The task was to find the strain along [001] under uniaxial stress that brought the mean nearest-neighbour distance of W7Mo (P-4m2) to 2.6153 Å, within 0.0009 Å. Each run was a PBE calculation done in GPAW 26.7.0. We restricted ourselves to -1.6, -0.8, 0, +0.8 and +1.6 %, because no calculations could be carried out at any other setting.

Our first run was at 0 %. It gave 2.6091 Å.

At this point the value was too low. We knew that stretching a crystal usually moves its atoms apart, so we chose +0.8 % as the next setting, on the side that this pointed to. It gave 2.6135 Å.

The last step went the right way but not far enough. We moved further, to +1.6 %, and got 2.6157 Å.

That result fell within the tolerance of the target, and we ended the search after three runs.

For reference, every run from the steps above is collected here in the order it was carried out.

| strain (%) | mean nearest-neighbour distance (Å) |
|---|---|
| 0 | 2.6091 |
| 0.8 | 2.6135 |
| 1.6 | 2.6157 |